## Candidates from crystals that contain carbon with a target mean nearest-neighbour distance

Which of 9 crystals that contain carbon has a mean nearest-neighbour distance of 2.11 Å, within 0.03 Å? The mean nearest-neighbour distance is calculated for one candidate at a time with PBE in VASP.

The mean atomic mass of each candidate is already known and is listed below.

| candidate | structure | mean atomic mass (u) |
|---|---|---|
| Zr4HfC2N3 | Cm | 61 |
| LiVC2O6 | R32 | 18 |
| SrCO3 | Pnma | 30 |
| MoSi2C3 | Imm2 | 31 |
| MgSc2C2 | P-3m1 | 28 |
| NbMoSiC | P-6m2 | 57 |
| Mn6SiGeC2 | P4/mmm | 45 |
| HfSi2C3 | Imm2 | 45 |
| Si2GeC3 | Imm2 | 27 |

The choice follows a trend seen in earlier results for crystals that contain carbon: where the mean atomic mass is higher, the mean nearest-neighbour distance is mostly larger. Starting with MgSc2C2 gives a mean nearest-neighbour distance of 2.36 Å. Since the value is above the target, a candidate with a lower mean atomic mass follows: LiVC2O6, at 18 u. Result: 1.47 Å. The straight line through the last two results reaches the target at a mean atomic mass of about 25 u, and Si2GeC3 (27 u) is closest among those left. It gives 1.84 Å. The search ended without a match. The wanted crystal should have a mean atomic mass between 27 u and 28 u. None of the untried candidates lies in this interval. Closest: MgSc2C2, with 2.36 Å.